Here the goal is a volume per atom of 12.5 Å³ for ZrC (rock salt), to within 0.1 Å³, by adjusting the share of Zr replaced by Ta. I did the calculations with PBE in GPAW 26.7.0. Runs are only possible at 0, 25, 50, 75 and 100 %, so I'll stick to those.

At 0 % the first calculation gives 13.0 Å³.

With the first run placed at one end of the range of settings and its result too high, all remaining candidates lie on a single side. Among them, 50 % comes next, and it gives 12.0 Å³.

From a linear estimate on the last two runs, the target should be at about 25 %. I went with 25 %, the nearest option, and it gives 12.5 Å³.

Since this is within the tolerance, I ended the search here.

To sum up, here is each run in the sequence I carried them out:

| share replaced (%) | volume per atom (Å³) |
|---|---|
| 0 | 13.0 |
| 50 | 12.0 |
| 25 | 12.5 |